Which share of Sn replaced by Hf gives SnSe2 (single layer) a lattice parameter a of 3.7429 Å, within 0.0050 Å? Calculations with PBEsol in VASP settle this. Only 0, 25, 50, 75 and 100 % are available as settings for the runs.

The first run, at 100 %, gives 3.7096 Å. Our first run sits at an extreme setting, and its value comes out too low. Only settings on one side remain, so we try 50 % next, which gives 3.7631 Å. A straight line through the last two points meets the target at roughly 69 %. At 75 %, the nearest setting, we get 3.7442 Å. With this result inside the tolerance, the search is complete.

The following table collects the runs described above in the order in which they were carried out.

\begin{tabular}{lr}
\hline
share replaced (\%) & a (Å) \\
\hline
100 & 3.7096 \\
50 & 3.7631 \\
75 & 3.7442 \\
\hline
\end{tabular}